Adjusting the pressure to set the mean nearest-neighbour distance of GaB3P2N2 (Pmm2)

For GaB3P2N2 (Pmm2), the aim was to find the pressure at which the mean nearest-neighbour distance came to 1.6097 Å, to within 0.0009 Å. This was done by calculations with rVV10, using the unnamed plane-wave code. Only the settings 0, 2, 4 and 8 GPa were open to calculation.

At 8 GPa, the first calculation yielded 1.6022 Å.

The value obtained so far was too low. Since pressure usually brings the atoms closer together, the next run used 2 GPa, which gave 1.6151 Å.

A straight line through the last two runs reached the target at about 4.5 GPa. The nearest available setting was 4 GPa, which gave 1.6103 Å.

With this value inside the tolerance, the search was complete after three runs.